The aim is a volume per atom of 25.0 Å³ for PbS (rock salt), within 0.1 Å³, by changing the share of Pb replaced by Sn. Each setting was calculated with PBEsol, using the unnamed plane-wave code. Keep in mind that we can only run the calculations at 0, 25, 50, 75 and 100 %, so the answer has to be one of those settings.

A first run at 0 % gives 25.8 Å³. Starting at an extreme setting has a useful consequence here: the value was too high, so every remaining candidate lies on the same side. The next run used 50 % and returned 24.8 Å³.

The results at 0 % and 50 % bracket the target. A run at 25 %, between them, gives 25.3 Å³. Between 25 % and 50 % there is no setting left to try, and neither result is within the tolerance of the target. The target, 25.0 Å³, lies between them. The nearest result is that of 50 %, 24.8 Å³, and a linear interpolation puts the crossing at about 40 %.